The task is to find, among 9 films that contain tungsten, a crystal with a density of states near the Fermi level of 0.367 states/eV per atom, within 0.030 states/eV per atom. Candidates are calculated one after another with PBEsol in Quantum ESPRESSO 7.5.

The mean nearest-neighbour distance of each candidate is known from earlier calculations and is listed in the following table.

| candidate | crystal structure | film | mean nearest-neighbour distance (Å) |
|---|---|---|---|
| TaWMo(010) | Fmm2 | 4.5 Å | 2.5989 |
| Ta2W2Mo(010) | Cm | 4.5 Å | 2.5957 |
| WO2(001) | P4_2/mnm | 4.0 Å | 1.9472 |
| WMoSi2Ge2(100) | C2/m | 8.0 Å | 2.5750 |
| Nb2Al3W3(100) | – | 8 Å, W at the surface | 2.6905 |
| Ir3Ru2W5(100) | – | 11 Å, Ru at the surface | 2.6502 |
| WMoC(100) | Pca2_1 | 12.1 Å | 2.0726 |
| Hf2W2N5(010) | C2/m | 4.3 Å | 2.0468 |
| WMo6(11-20) | R-3 | 5.9 Å | 2.5840 |

For films that contain tungsten, earlier results indicate that a larger mean nearest-neighbour distance mostly goes with a higher density of states near the Fermi level, and the choice of candidates is guided by this. Starting with TaWMo(010), the density of states near the Fermi level is found to be 1.117 states/eV per atom. The result exceeds the target. The next candidate therefore has a smaller mean nearest-neighbour distance: WO2(001) (1.9472 Å), which gives 0.282 states/eV per atom. From the last two results, a linear estimate places the target near a mean nearest-neighbour distance of 2.0135 Å. Hf2W2N5(010), with 2.0468 Å, is the nearest candidate left and gives 0.368 states/eV per atom. The result falls within the tolerance, and the search among the crystals stops here after three runs.